Calculations with PBEsol in Quantum ESPRESSO are used to find at which pressure the density of SrCN2 (R-3m) equals 3.430 g/cm³, within 0.020 g/cm³. Calculations are available only at 0, 2, 4, 6 and 8 GPa.

Starting at 2 GPa, the result is 3.245 g/cm³.

So far the value is too low. It is known that pressure raises the density, and this points to 6 GPa as the next setting. The calculation there gives 3.420 g/cm³. The target is reached within the tolerance, and the search finishes here.